Using VASP 6.6.1 with PBE+D3(BJ), we change the biaxial strain in the (001) plane for TiMoS4 (P2/m) until its density lies within 0.010 g/cm³ of 4.162 g/cm³. The available settings are 0, +1, +2 and +3 %, and no others.

We start at +2 % and obtain 4.101 g/cm³. So far the result is too low, and stretching a crystal usually lowers its density. The search therefore moves to 0 % and obtains 4.230 g/cm³. A straight line through the last two runs reaches the target near +1.1 %. The nearest available setting is +1 %, which gives 4.165 g/cm³. That meets the target 4.162 g/cm³ within the tolerance. Search complete after three runs.